We search 10 crystals of space group I-4 that contain oxygen for a band gap of 1.39 eV, allowing a tolerance of 0.20 eV. Each candidate is treated individually with VASP at the r2SCAN level. The crystal structures entering these calculations had been optimized with PBE. The mean atomic mass of each candidate, already known, is listed below.

| candidate | mean atomic mass (u) |
|---|---|
| SrCaMo2O8 | 37 |
| ZrHfSiGeO8 | 42 |
| Ca2WMoO8 | 41 |
| SrCaZrTiO6 | 36 |
| InAgMo2O8 | 45 |
| Zr2SiPbO8 | 45 |
| InAgW2O8 | 60 |
| SiO2 | 20 |
| Cr2AgBiO8 | 46 |
| SiCO4 | 17 |

The choice of the next candidate is informed by earlier results for crystals of space group I-4 that contain oxygen, in which the band gap tends to be smaller where the mean atomic mass is higher. The first candidate is SiO2, with a calculated band gap of 6.29 eV. This result is too high, so a crystal with a higher mean atomic mass is chosen next: Cr2AgBiO8, with a mean atomic mass of 46 u. It gives 1.49 eV. Cr2AgBiO8 meets the target with 1.49 eV, after two runs.